To find the pressure at which ZrTiTa2Si4 (Pmmm) has a volume per atom of 15.55 Å³ (within 0.03 Å³), I ran PET-OMat-S calculations in UPET 0.3.1. Calculations can only be done at 0, 1.5, 3, 4.5 and 6 GPa.

Starting at 0 GPa, the result is 16.15 Å³. So far the value is too high. The next setting follows from the fact that pressure lowers the volume per atom, which points to 3 GPa. Its result is 15.84 Å³. A straight line through the last two runs reaches the target at about 5.8 GPa. The nearest available setting is 6 GPa, which gives 15.54 Å³. That is within the tolerance, so the search stops here.